The aim is to find the strain along [001] under uniaxial stress at which HfWO5 (C2/m) has a minimum direct gap of 1.962 eV, to within 0.006 eV. Calculations use AM05 in SIESTA 5.4.2. The setting can take the values -0.5, 0, +0.5 and +1 %, and runs at intermediate settings are not possible.

The first run, at 0 %, gives 1.982 eV. The first value is too high, and one point gives no direction. The run at -0.5 % returns 1.950 eV. No setting meets the tolerance. The target of 1.962 eV lies between the results for -0.5 % and 0 %, which are neighbouring settings, but neither is close enough. The nearer one is -0.5 %, with 1.950 eV. A straight line between the two results reaches the target at about -0.31 %.